There are 15 candidates, all of them crystals of two elements. We want one with an elastic constant C12 of 39 GPa, accurate to 4 GPa. The calculations use RPBE, run in SIESTA 5.4.2.

The table lists the volume per atom of each candidate. These values come from earlier calculations.

```
candidate,structure,volume per atom (Å³)
MgCd3,P-6m2,23.14
Al2O3,R-3c,8.87
MgSi3,P-6m2,16.89
WO3,ReO3 type,14.18
InAs,Pa-3,28.51
ScPt,CsCl type,18.45
ScAg,CsCl type,20.91
TaGe,zinc blende,25.65
GaAs,Pa-3,23.29
SnC,zinc blende,17.12
HgSe,zinc blende,30.89
WS3,ReO3 type,26.29
GaN,wurtzite,12.18
AlRu,CsCl type,13.79
AlCo,CsCl type,11.86
```

Earlier results give us a guide for crystals of two elements. In them, the volume per atom and the elastic constant C12 mostly move in opposite directions. So a larger volume per atom points to a lower elastic constant C12.

1. First we take Al2O3. Its elastic constant C12 is 137 GPa.
2. We are above the target. We therefore move to a larger volume per atom. The candidate TaGe has 25.65 Å³ and gives 89 GPa.
3. Too high. Next comes HgSe, with a larger volume per atom of 30.89 Å³. It yields 42 GPa.

The tolerance is met. We have found the crystal after three runs.